**Pressure needed for a target volume per atom in NbAu2 (P6/mmm)**

NbAu2 (P6/mmm): vary pressure until the volume per atom is 16.42 Å³ (tolerance 0.04 Å³). Calculated with HSE06 using the unnamed code. Runs are available only at 0, 4, 8 and 12 GPa.

Initial setting 0 GPa, result 17.06 Å³. Because pressure lowers the volume per atom, a value that is too high calls for a step toward 4 GPa. Run at 4 GPa: 16.74 Å³. From a linear fit to the last two runs, target near 8.0 GPa. Closest setting 8 GPa gives 16.45 Å³. That meets the tolerance. No further runs needed.